Mo2C (CdI2 type): finding the biaxial strain in the (10-10) plane that gives the wanted density

At what biaxial strain in the (10-10) plane does the density of Mo2C (CdI2 type) reach 9.161 g/cm³, within 0.020 g/cm³? We answer this with r2SCAN calculations in the unnamed code. Pick from -1.5, -0.75, 0, +0.75 and +1.5 %. Those are the only settings we can run.

We start at 0 %. The result is 9.042 g/cm³. The last value was too low. Since stretching a crystal usually lowers its density, the right move is toward -0.75 %. The result there is 9.129 g/cm³. Right direction, not far enough. We continue to -1.5 % and get 9.217 g/cm³. Neither -1.5 % nor -0.75 % gives a result within the tolerance. These two settings sit next to each other, and 9.161 g/cm³ lies between what they give. So there is no setting left to try. The nearest result comes from -0.75 %: 9.129 g/cm³. Joining the two results with a straight line gives about -1.02 % for the target.